Searching among crystals that contain fluorine for a prescribed density

Calculations with r2SCAN in GPAW are performed on one candidate at a time to find which of 11 crystals that contain fluorine has a density of 4.5 g/cm³, within 0.1 g/cm³. For all candidates the mean atomic mass is available beforehand, as given below.

| candidate | structure | mean atomic mass (u) |
|---|---|---|
| BiF3 | ReO3 type | 66.5 |
| MgZnFe2F10 | C2 | 28.0 |
| KWN2F | P4/mmm | 54.0 |
| K2SnF6 | P-3m1 | 34.5 |
| CsRbAg2F6 | I422 | 54.8 |
| PbF2 | fluorite | 81.7 |
| Cs2KAgF6 | Fm-3m | 52.7 |
| CsF | zinc blende | 76.0 |
| ScTlF4 | P4/mmm | 54.2 |
| Na2NiF6 | Fm-3m | 24.3 |
| LiPF6 | R-3 | 19.0 |

The choice of candidates was guided by earlier results for crystals that contain fluorine, according to which those with a higher mean atomic mass mostly show a higher density.

1. For KWN2F, the first crystal calculated, the density comes out as 6.9 g/cm³.
2. This result is too high, so a crystal with a lower mean atomic mass is taken next: Na2NiF6, with a mean atomic mass of 24.3 u. It gives 3.4 g/cm³.
3. A linear estimate from the two most recent results suggests a mean atomic mass of roughly 33.6 u. The closest candidate left is K2SnF6, at 34.5 u, which yields 3.8 g/cm³.
4. From a straight line through the last two points, the target is expected near a mean atomic mass of 52.4 u. Among those remaining, Cs2KAgF6 (52.7 u) is nearest, and its calculation gives 4.5 g/cm³.

This crystal is therefore the one that was sought, and the search was concluded after four runs.